We want the biaxial strain in the (001) plane at which SrCaTi2O6 (Cmmm) has a mean nearest-neighbour distance of 2.1127 Å, within 0.0010 Å. The calculations for this are done with RPBE+U in the unnamed code. The available settings are -2, -1, 0, +1 and +2 %, and runs can only be done at these values.

We start at 0 % and get 2.1051 Å.

The current result is too low. We can use what we know, namely that stretching a crystal usually moves its atoms apart, to pick +1 % as the next setting. It gives 2.1121 Å. We have hit the target of 2.1127 Å closely enough, so no more runs are needed. In total the search took two runs.